Which of 14 films that contain zinc has a band gap of 2.20 eV, within 0.10 eV? The band gap is calculated with r2SCAN in the unnamed code, one candidate at a time.

The table below lists the candidates together with their mean nearest-neighbour distance, as obtained in earlier calculations.

```json
[
  {"candidate": "ZnInAsSe(11-20)", "crystal structure": "R3m", "film": "4.2 Å", "mean nearest-neighbour distance (Å)": 2.44},
  {"candidate": "ZnS(10-10)", "crystal structure": "P6_3mc", "film": "11.1 Å", "mean nearest-neighbour distance (Å)": 2.25},
  {"candidate": "Zn2Al21Ag5(11-20)", "crystal structure": "–", "film": "10 Å, Zn at the surface", "mean nearest-neighbour distance (Å)": 2.72},
  {"candidate": "Mg3ZnIn2(010)", "crystal structure": "P-62m", "film": "14.9 Å", "mean nearest-neighbour distance (Å)": 2.96},
  {"candidate": "Zn5Au(10-10)", "crystal structure": "P-62m", "film": "16.5 Å", "mean nearest-neighbour distance (Å)": 2.64},
  {"candidate": "Zn7Al7P5S7N2(11-20)", "crystal structure": "–", "film": "13 Å, N at the surface", "mean nearest-neighbour distance (Å)": 2.18},
  {"candidate": "ZnSe(11-20)", "crystal structure": "R3m", "film": "4.0 Å", "mean nearest-neighbour distance (Å)": 2.37},
  {"candidate": "MgZn2Hg2Te5(100)", "crystal structure": "I-4m2", "film": "4.5 Å", "mean nearest-neighbour distance (Å)": 2.65},
  {"candidate": "Zn2CdSe3(10-10)", "crystal structure": "P6_3mc", "film": "7.1 Å", "mean nearest-neighbour distance (Å)": 2.43},
  {"candidate": "Li2Zn5Ga5Cu3Ir5(100)", "crystal structure": "–", "film": "10 Å, Li at the surface", "mean nearest-neighbour distance (Å)": 2.57},
  {"candidate": "ZnMoO4(110)", "crystal structure": "P2/c", "film": "3.6 Å", "mean nearest-neighbour distance (Å)": 1.79},
  {"candidate": "Zn2Cd2HgS5(11-20)", "crystal structure": "R3m", "film": "4.0 Å", "mean nearest-neighbour distance (Å)": 2.35},
  {"candidate": "Zn5TeSe2S2(100)", "crystal structure": "Imm2", "film": "8.0 Å", "mean nearest-neighbour distance (Å)": 2.37},
  {"candidate": "Sr2ZnAsP(100)", "crystal structure": "Cmc2_1", "film": "6.3 Å", "mean nearest-neighbour distance (Å)": 2.64}
]
```

Previous results for films that contain zinc reveal that the mean nearest-neighbour distance and the band gap tend to move in opposite directions, those with a larger mean nearest-neighbour distance mostly having a smaller band gap. This helps to narrow the search.

The first candidate is Zn2Al21Ag5(11-20), whose band gap comes out as 0.00 eV.

Since the value is too low, the next candidate should have a smaller mean nearest-neighbour distance. Zn7Al7P5S7N2(11-20), with 2.18 Å, gives 2.22 eV.

That matches the target of 2.20 eV, so this crystal is the one being looked for.